Among 10 crystals of space group P-6m2, we seek one whose Young's modulus equals 448.6 GPa within 20.0 GPa. The Young's modulus is computed with PET-MAD-S 1.6 in UPET, for a single candidate per run.

For each candidate, the mean nearest-neighbour distance is known from previous calculations, as listed here.

| candidate | mean nearest-neighbour distance (Å) |
|---|---|
| TaNbB2 | 2.22 |
| LiY6Al | 3.32 |
| Nb4AlSiN2 | 2.34 |
| RbSr2AsI2 | 3.35 |
| Zr4HgGeC2 | 2.48 |
| NaIn2TlC2 | 2.52 |
| KSn2AsBr2 | 3.08 |
| Hf2WMoN4 | 2.18 |
| TiTaN2 | 2.16 |
| K2Be2SbAs | 2.72 |

To guide the choice, we rely on a trend seen in earlier results for crystals of space group P-6m2: where the mean nearest-neighbour distance is larger, the Young's modulus is mostly lower.

Run 1: LiY6Al, which gives 40.3 GPa.

Too low. The next candidate should have a smaller mean nearest-neighbour distance, so we take Nb4AlSiN2, whose mean nearest-neighbour distance is 2.34 Å. Result: 264.1 GPa.

The value falls short of the target. A candidate with a smaller mean nearest-neighbour distance is TiTaN2 (2.16 Å), and its result is 482.6 GPa.

From a linear estimate through the two most recent results, the target should lie at a mean nearest-neighbour distance of about 2.19 Å. The next candidate is Hf2WMoN4, with 2.18 Å, and it gives 403.1 GPa.

After four runs, the search comes to an end without finding the crystal. With a target of 448.6 GPa, the results and the guiding rule narrow the mean nearest-neighbour distance to the range from 2.16 Å to 2.18 Å. None of the candidates not yet computed lies inside it. The result closest to the target was that of TiTaN2, at 482.6 GPa.